We have 11 crystals of space group Cmmm that contain nitrogen. We want one with a volume per atom of 12.07 Å³, give or take 0.20 Å³. Each candidate is calculated separately with SevenNet-0 in SevenNet 0.13.0. The table below lists the mean atomic mass of every candidate. These values are already known.

| candidate | mean atomic mass (u) |
|---|---|
| Nb4CN3 | 53.2 |
| YSc2InN4 | 43.7 |
| Zr3HfN4 | 63.5 |
| YGa7N8 | 43.1 |
| Hf4CN3 | 96.0 |
| Zr4CN3 | 52.4 |
| Hf4CN | 123.3 |
| HfTi3N4 | 47.3 |
| HfW3N4 | 98.3 |
| TaBrN | 91.6 |
| Ti4CN3 | 30.7 |

Here is a useful pattern from earlier results. Among crystals of space group Cmmm that contain nitrogen, the volume per atom is mostly larger when the mean atomic mass is higher. This guides the search.

First we calculate Nb4CN3. The result is 11.18 Å³. This result is too low. So we pick a crystal with a higher mean atomic mass. We choose Zr3HfN4, whose mean atomic mass is 63.5 u. It gives 12.15 Å³. This is the crystal we were looking for. The search stops here.